### On the biaxial strain in the (0001) plane at which NaYAsBr (R3m) attains a set strain normal to the plane

Sought: the biaxial strain in the (0001) plane at which the strain normal to the plane of NaYAsBr (R3m) reaches -1.08 %, within 0.10 %. This is answered by calculations with PET-OMAD-S in UPET. The available settings are limited to -2, -1, +1 and +2 %.

First, +1 % is tried, giving -0.68 %.

So far the result is too high. It is known that a crystal that is stretched in a plane usually gets thinner across it. The next setting was therefore +2 %, which gave -1.07 %.

The target of -1.08 % is met within the tolerance. The search is complete after two runs.